Among 8 crystals that contain molybdenum, we seek one whose net spin moment per atom equals 0.370 μB within 0.020 μB. The net spin moment per atom is computed with PBE in VASP, for a single candidate per run. All structures come from a preceding relaxation carried out with PBEsol.

We begin from values obtained in earlier calculations. The density of states near the Fermi level of each candidate is shown below.

| candidate | structure | DOS within 0.2 eV of the Fermi level (states/eV per atom) |
|---|---|---|
| CoNi2Mo | F-43m | 1.08 |
| MoO2 | rutile | 0.37 |
| FeMoSi2 | P2_1 | 0.76 |
| FeMoB2 | Pmc2_1 | 0.60 |
| InFeCuMo | P4mm | 0.78 |
| Mn3Zn4Mo | P4/mmm | 0.54 |
| CoCuAgMo | F-43m | 1.04 |
| Ti2Cr2MoN5 | R3m | 0.58 |

The choice is guided by earlier results for crystals that contain molybdenum. In those, crystals with a higher density of states near the Fermi level mostly show a smaller net spin moment per atom.

We start with FeMoSi2 and obtain a net spin moment per atom of 0.125 μB. The result is below the target. We therefore choose a candidate with a lower density of states near the Fermi level, namely Ti2Cr2MoN5 (0.58 states/eV per atom), and obtain 0.479 μB. From a linear estimate through the two most recent results, the target should lie at a density of states near the Fermi level of about 0.64 states/eV per atom. The next candidate is FeMoB2, with 0.60 states/eV per atom, and it gives 0.378 μB. That meets the target of 0.370 μB, so the search stops with this crystal.